**Setting the density of BaZr2PbO6 (Amm2) by variation of biaxial strain in the (001) plane**

The aim was to find the biaxial strain in the (001) plane at which the density of BaZr2PbO6 (Amm2) reached 6.95 g/cm³, within 0.02 g/cm³. This was determined by calculations with PBEsol in VASP 6.6.1. The calculations were restricted to 0, +1.5, +3 and +4.5 %, and no other settings were available.

At 0 %, the initial calculation yielded 7.08 g/cm³.

The current value was too high, and because stretching a crystal usually lowers its density, the search turned to the side this implied. At +1.5 % the result was 6.96 g/cm³.

The value was within the tolerance, so the search concluded after two runs.